Which of the 12 crystals of space group Pnma has a volume per atom within 0.50 Å³ of 15.93 Å³? I calculated the candidates in turn with PBE, using SIESTA. The candidates and their known mean atomic masses are as follows.

| candidate | mean atomic mass (u) |
|---|---|
| NbGe2 | 79.39 |
| VGe2 | 65.40 |
| Ba2Ge | 115.76 |
| YCoO3 | 39.17 |
| LiNbO3 | 29.57 |
| Pd2Si | 80.31 |
| FeAs | 65.38 |
| MnAs | 64.93 |
| ScGaO3 | 32.54 |
| TaGe2 | 108.74 |
| LiHgTe | 111.71 |
| SrF2 | 41.87 |

Among crystals of space group Pnma, a higher mean atomic mass has generally gone together with a larger volume per atom in earlier results. The selection here is guided accordingly. The first candidate is SrF2, with a calculated volume per atom of 15.14 Å³. Since the result is below the target, I chose a crystal with a higher mean atomic mass, namely MnAs (64.93 u), which gave 15.97 Å³. This is the crystal in question, and the search ends after two runs.